## Screening films that contain gallium by band gap

Among 10 films that contain gallium, we look for a band gap of 1.611 eV, with a tolerance of 0.080 eV. The band gap is calculated with PBE in Quantum ESPRESSO 7.5, one crystal after another. Here are the mean nearest-neighbour distances of the candidates, from calculations done before.

| candidate | crystal structure | film | mean nearest-neighbour distance (Å) |
|---|---|---|---|
| GaInAsP(010) | Pmc2_1 | 7.2 Å | 2.50 |
| Zn3Ga2(10-10) | – | 12 Å, Ga at the surface | 2.66 |
| GaCuS2(11-20) | P3m1 | 5.7 Å | 2.25 |
| Ga5As2P3(100) | I-4m2 | 5.9 Å | 2.40 |
| AlGa4P5(100) | Imm2 | 7.8 Å | 2.35 |
| Ga2AsP(11-20) | P3m1 | 7.9 Å | 2.38 |
| GaP(110) | zinc blende | 3.9 Å | 2.31 |
| La3Ga(111) | Cu3Au type | 14.3 Å | 3.32 |
| GaSe(11-20) | NiAs type | 13.4 Å | 2.70 |
| AlGaInP3(010) | Cm | 4.0 Å | 2.35 |

Earlier results for films that contain gallium show that those with a larger mean nearest-neighbour distance mostly have a smaller band gap. This guides the choice of candidates. First we calculate GaInAsP(010) and obtain 1.080 eV. This is too low, so we go to a crystal with a smaller mean nearest-neighbour distance: GaP(110), whose mean nearest-neighbour distance is 2.31 Å. It gives 1.903 eV. Linear estimation from the last two results points to a mean nearest-neighbour distance of about 2.38 Å. Next is Ga2AsP(11-20), closest at 2.38 Å, giving 1.557 eV. This crystal meets the target of 1.611 eV, so the search stops after three runs.